### Matching a required band gap within a set of crystals that contain indium

The objective was a band gap of 0.467 eV, within 0.050 eV, from one of 10 crystals that contain indium. Candidates were calculated one after another in Quantum ESPRESSO with LDA. The structures were not relaxed in these runs. They had been relaxed earlier with PBEsol. For all candidates, the mean atomic mass was available beforehand, as listed below.

| candidate | structure | mean atomic mass (u) |
|---|---|---|
| Y3Al2GaIn2N8 | Cm | 45.8 |
| GaInSbN | P3m1 | 80.1 |
| Y2In3N5 | I4/mmm | 59.2 |
| GaIn2AsP2 | P3m1 | 72.7 |
| AlIn3P4 | R3m | 61.9 |
| ScAl2InO6 | R3 | 31.0 |
| MgMn6InC2 | Fm-3m | 49.3 |
| HfIn2WO7 | Cm | 64.0 |
| GaIn2As2N | Imm2 | 77.2 |
| Al2InB3N6 | P3m1 | 23.8 |

Previous results for crystals that contain indium had shown that a higher mean atomic mass was mostly accompanied by a smaller band gap, and the next pick was based on this.

The first candidate was HfIn2WO7, with a band gap of 0.000 eV. Too low. The next candidate, Y2In3N5, had a lower mean atomic mass (59.2 u) and gave 0.478 eV. Y2In3N5 gave 0.478 eV and met the target. The search was closed after two runs.